**Which of the crystals of three elements has the wanted effective electron mass?**

Here the question is which of 15 crystals of three elements reaches an effective electron mass of 0.512 mₑ, within 0.040 mₑ. The candidates are calculated with WC in GPAW, one at a time. These calculations start from structures that had been relaxed with PBEsol, not with the method used for the values themselves. We begin with what is already known. Earlier calculations provide the band gap for every candidate, and these values are collected here.

```
candidate	structure	band gap (eV)
YGaN2	P-4m2	0.36
Ge3SnSe8	P-4	1.32
LiBiO3	R-3c	0.73
ScGaO3	P6_3/mmc	2.07
NaNbO3	P4/mbm	1.66
Si2As2O	Cmc2_1	1.00
Ge2OF2	P4_2/nmc	2.72
Si2P2O	Cmc2_1	1.25
Zr3GeO8	P2/m	2.30
Y2ZrO5	C2/c	4.26
Cs2PtCl6	Fm-3m	1.98
AlGaO3	R3m	2.93
Si3GeC4	P3m1	1.90
NbTlF8	Amm2	1.72
ScAlO3	C2/m	4.16
```

Earlier results for crystals of three elements show that those with a larger band gap mostly have a larger effective electron mass, and this guides the choice of candidates.

The first candidate is YGaN2, with an effective electron mass of 0.217 mₑ. Below the target: a larger band gap is needed, and LiBiO3, at 0.73 eV, gives 0.536 mₑ. That is close enough to 0.512 mₑ, and the search ends with this crystal.